For SnO2 (rutile), the biaxial strain in the (001) plane giving a density of 6.646 g/cm³ within 0.010 g/cm³ is located with PBEsol calculations in VASP 6.6.1. Computations were restricted to 0, +1, +2 and +3 %.

The first run, at 0 %, gives 6.830 g/cm³. The value so far is too high. Since stretching a crystal usually lowers its density, the next setting is +2 %, which gives 6.652 g/cm³. This is within tolerance of the target, and the search ends.